Si3GeO8 (P2/m): setting the volume per atom with the strain along [100] under uniaxial stress

Using rigid-ion Morse in LAMMPS 22 Jul 2025, we look for the strain along [100] under uniaxial stress that brings the volume per atom of Si3GeO8 (P2/m) to 8.70 Å³, with a tolerance of 0.01 Å³. The available settings are limited to 0, +1, +2 and +3 %.

At 0 %, the first calculation yields 8.61 Å³.

Our current value is too low, and stretching a crystal usually gives it more volume. The search therefore moves to +1 %, which gives 8.65 Å³.

From a straight line through the previous two runs, the estimate is about +2.2 %. The next run is at +2 %, as near to it as we can get, giving 8.70 Å³.

This is close enough to the target, and no further runs are needed.